### Choosing the biaxial strain in the (001) plane for a set mean nearest-neighbour distance in ZrSi2O6 (C222)

At which biaxial strain in the (001) plane does the mean nearest-neighbour distance of ZrSi2O6 (C222) reach 1.6519 Å, within 0.0004 Å? Calculations with rigid-ion Morse in LAMMPS 22 Jul 2025 answer this. Runs are possible only at 0, +1.5, +3 and +4.5 %.

At 0 %, the first calculation gives 1.6466 Å. So far the value is too low. It is known that stretching a crystal usually moves its atoms apart. This points to +3 % as the next setting. The result is 1.6520 Å. This is within the tolerance. The search ends.